Target: a maximum atomic spin moment of 0.226 μB, within 0.040 μB, among 13 crystals that contain selenium. Each candidate is calculated in turn with LDA in Quantum ESPRESSO. The crystal structures were relaxed beforehand with PBE+D3(BJ).

From earlier calculations, the candidates have the following densities of states near the Fermi level.

```
candidate	DOS within 0.2 eV of the Fermi level (states/eV per atom)
VWSe3S (P3m1)	0.45
YMoSe3 (P3m1)	0.87
VWSe4 (P-6m2)	0.37
V2TeSe3 (P3m1)	0.85
TiVSeS3 (P3m1)	0.65
VWSeS3 (P3m1)	0.54
VWSe2S2 (P-6m2)	0.51
VSnSeS3 (P3m1)	0.42
TiPSe3 (R-3)	0.79
VPtSe2S2 (P3m1)	0.46
VSe2 (CdI2 type)	0.80
PtReSeS3 (P3m1)	0.88
TiReSe4 (P-6m2)	0.75
```

Among crystals that contain selenium, a higher density of states near the Fermi level has mostly gone with a smaller maximum atomic spin moment in earlier results. The search uses this as a guide.

First, TiPSe3 is calculated: 0.006 μB. This is too low, so a crystal with a lower density of states near the Fermi level is next: TiVSeS3, at 0.65 states/eV per atom. It gives 0.004 μB. The result for TiVSeS3 moved away from the target, against the rule of thumb, so the density of states near the Fermi level does not decide alone. The search continues. To raise the result, VWSe2S2 is chosen for its lower density of states near the Fermi level of 0.51 states/eV per atom. It gives 0.191 μB. This crystal satisfies the target within tolerance and is the one sought.